Target: a band gap of 1.388 eV, within 0.100 eV, among 14 crystals that contain bromine. Candidates were calculated one by one with LDA in SIESTA. Previous calculations provide the formation energy for every candidate, listed below.

<table>
<tr><th>candidate</th><th>formation energy (eV/atom)</th></tr>
<tr><td>NbBi2SbBr2 (P-6m2)</td><td>-0.2223</td></tr>
<tr><td>Zn2SbBr (R3m)</td><td>-0.1508</td></tr>
<tr><td>TiZnBr6 (R-3)</td><td>-1.3540</td></tr>
<tr><td>SiSbBr (P3m1)</td><td>-0.1037</td></tr>
<tr><td>TaAsBr (P-6m2)</td><td>-0.4989</td></tr>
<tr><td>Sr2IBr3 (P-6m2)</td><td>-2.1946</td></tr>
<tr><td>Cu4BrCl3 (P-43m)</td><td>-0.5047</td></tr>
<tr><td>Li6BrClO2 (P4/mmm)</td><td>-2.0981</td></tr>
<tr><td>Mg4AsBr5 (P-62m)</td><td>-1.5083</td></tr>
<tr><td>Na2Li2AsBr (R3m)</td><td>-0.9414</td></tr>
<tr><td>TaPtAs2Br2 (Pm)</td><td>-0.4609</td></tr>
<tr><td>Cu4Br3Cl (P-43m)</td><td>-0.4431</td></tr>
<tr><td>Mg2PBr (R3m)</td><td>-0.8453</td></tr>
<tr><td>Zn2PBr (R3m)</td><td>-0.3855</td></tr>
</table>

Going by earlier results for crystals that contain bromine, candidates with a higher formation energy should mostly have a smaller band gap, so the choice is made on that basis.

First up is Na2Li2AsBr: its band gap comes out at 0.000 eV. The result is below the target, so we moved to TiZnBr6, whose formation energy is lower at -1.3540 eV/atom. It gives 0.935 eV. Linearly, the target should lie at a formation energy of about -1.5539 eV/atom. The nearest remaining crystal is Mg4AsBr5 (-1.5083 eV/atom), which gives 1.909 eV. The search ends without a match. Judging by the results so far and the rule that guided the search, the crystal sought should have a formation energy between -1.5083 eV/atom and -1.3540 eV/atom, but none of the untried candidates falls within that range. The closest result was that of TiZnBr6, at 0.935 eV.